Finding the biaxial strain in the (0001) plane that sets the density of Zr5C2N3 (R-3m)

This search looks for the biaxial strain in the (0001) plane at which the density of Zr5C2N3 (R-3m) comes to 7.102 g/cm³, within 0.030 g/cm³. Each run uses r2SCAN in VASP 6.6.1. Only the values -3, -1.5, 0, +1.5 and +3 % can be sampled in the calculations.

A first run at 0 % yields 6.941 g/cm³. The value so far is too low. We know that stretching a crystal usually lowers its density. The next run therefore used -1.5 %. It gave 7.088 g/cm³. This result lies close enough to the target of 7.102 g/cm³. The search stops after two runs.